Setting the volume per atom of ZrS2 (R-3m) by adjusting the biaxial strain in the (0001) plane

Using rVV10 in the unnamed code, we look for the biaxial strain in the (0001) plane that brings the volume per atom of ZrS2 (R-3m) to 23.121 Å³, within 0.030 Å³. Any answer must be taken from the settings that can actually be run, which are -1, -0.5, 0, +0.5 and +1 %.

The first run, at 0 %, gives 23.271 Å³. As stretching a crystal usually gives it more volume, and the result so far is too high, -1 % is tried next. It yields 22.934 Å³. The linear estimate based on the last two results is about -0.45 %, so the next run is at -0.5 %, the nearest available setting. It gives 23.102 Å³. This meets the target of 23.121 Å³ within the tolerance, so no further runs are needed.